Finding the biaxial strain in the (001) plane at which Ti5VO10 (Amm2) attains a chosen net spin moment per atom

Using PBEsol in the unnamed code, I searched for the biaxial strain in the (001) plane at which the calculated net spin moment per atom of Ti5VO10 (Amm2) equals 0.291 μB to within 0.004 μB. Calculations can be carried out only at the following settings: 0, +1, +2 and +3 %.

I started the search at +3 %, which gave 0.206 μB. My first run, at an end of the range of settings, fell short of the target. With every remaining setting on one side of it, I continued with +1 % and obtained 0.279 μB.

Since the change was in the right direction but too small, I pushed further, to 0 %, and found 0.293 μB. With this value inside the tolerance, I stopped the search after three runs in total. Between the computed settings, 0.291 μB would be reached exactly at approximately +0.14 %.